### Tuning the mean nearest-neighbour distance of BaF2 (fluorite) by biaxial strain in the (110) plane

For BaF2 (fluorite) I looked for the biaxial strain in the (110) plane that gives a mean nearest-neighbour distance of 2.66 Å, accepting a deviation of up to 0.01 Å. The calculations were done with PBE in SIESTA 5.4.2. For this check, calculations are possible at -3, -2, -1 and 0 % only, and I cannot add intermediate settings.

A first calculation at 0 % yields 2.70 Å.

The value so far is too high. Since stretching a crystal usually moves its atoms apart, I moved to −2 %, which gave 2.66 Å.

That meets the target within tolerance. I ended the search after two runs.